The aim is a lattice parameter a of 4.210 Å for Sb2Te3 (R-3m), within 0.006 Å, by changing the share of Sb replaced by Cu. Each setting was calculated with r2SCAN+rVV10, using the unnamed plane-wave code. Since the calculations can only be done at 0, 7.14, 12.5 and 25 %, the question really comes down to which of these settings gets closest.

The first run, at 25 %, gives 4.165 Å. Starting at an extreme setting has a useful consequence here: the value was too low, so every remaining candidate lies on the same side. The next run used 7.14 % and returned 4.242 Å. A straight line through the last two runs reaches the target at about 14.6 %. The nearest setting available is 12.5 %, which gives 4.211 Å. That is within the tolerance, so the search stops here.